Calculations with PBEsol in GPAW 26.7.0 were used to find which of 12 crystals that contain zinc has a formation energy of -0.8548 eV/atom, within 0.0400 eV/atom. We calculated one candidate at a time.

For all candidates, the mean atomic mass is known in advance, as listed below.

```
candidate   structure  mean atomic mass (u)
ZnInCdNi         P4mm                 87.83
Mg2ZnCuS4        P4mm                 38.22
Zn2SnSe3         Immm                 81.06
CaZnHgS3         P3m1                 67.04
ZnCu2SiO4       P-3m1                 35.57
Mg2ZnCu3S6       P2/m                 41.42
Zn2Cd3Pt3        Pmm2                131.65
ZnCdSiTe4        Aem2                102.33
ZnAu        CsCl type                131.18
MgZn4O5          Imm2                 36.58
ZnCdSnO3         Pmm2                 57.42
ZnTe           P6_3mc                 96.49
```

The search is guided by a trend seen in earlier results for crystals that contain zinc. In these, a higher mean atomic mass is mostly accompanied by a higher formation energy.

The first candidate was ZnInCdNi, with a formation energy of 0.0215 eV/atom. With the result above the target, we turned to ZnCu2SiO4, whose mean atomic mass of 35.57 u is lower. It yielded -1.0228 eV/atom. Drawing a straight line through the last two results gives a mean atomic mass of about 43.98 u for the target. We chose Mg2ZnCu3S6, at 41.42 u, and obtained -0.6293 eV/atom. The last two results define a straight line that reaches the target at a mean atomic mass of about 38.07 u. The nearest remaining candidate, Mg2ZnCuS4 with 38.22 u, gave -0.8769 eV/atom. It is therefore the crystal that was looked for. The search required four runs.